The aim is to find the biaxial strain in the (0001) plane at which W2Mo2Se5S3 (P3m1) has an effective hole mass of 0.97 mₑ, within 0.02 mₑ. The runs were made with LDA in PySCF 2.15.1. The calculations start from structures that had been relaxed beforehand with PBE+D3(BJ). Only the settings -3, -2, -1 and 0 % are available for runs.

At 0 %, the first run yields 0.88 mₑ. A result below the target from the first run, made at an extreme setting, leaves only one side of the range to explore. The search therefore moves to −2 %, where the value is 1.10 mₑ. The last two results, joined by a straight line, reach the target at about −0.8 %. A run at −1 %, the nearest setting, gives 0.97 mₑ. The result lies within the tolerance, and the search stops here.